**Choosing the strain along [001] under uniaxial stress that gives AgAu7 (Pmmm) a target mean nearest-neighbour distance**

The aim is to find the strain along [001] under uniaxial stress at which the mean nearest-neighbour distance of AgAu7 (Pmmm) reaches 2.8599 Å within 0.0020 Å. Each run uses EAM in LAMMPS 22 Jul 2025. Only the settings -0.75, 0, +0.75 and +1.5 % are available for calculation.

Starting at 0 %, the result is 2.8641 Å. This value is too high. One run does not show which way to move, so a second run is made at −0.75 %. It gives 2.8665 Å. A straight line through the last two runs reaches the target at about +1.31 %. The nearest available setting is +1.5 %, which gives 2.8474 Å. The results at 0 % and +1.5 % bracket the target. A run at +0.75 %, between them, gives 2.8563 Å. The search stops at the neighbouring settings 0 % and +0.75 %. The target of 2.8599 Å lies between the two results. Neither of them is within the tolerance. We report +0.75 % as the closest, with 2.8563 Å. A straight-line estimate between the two gives about +0.40 %.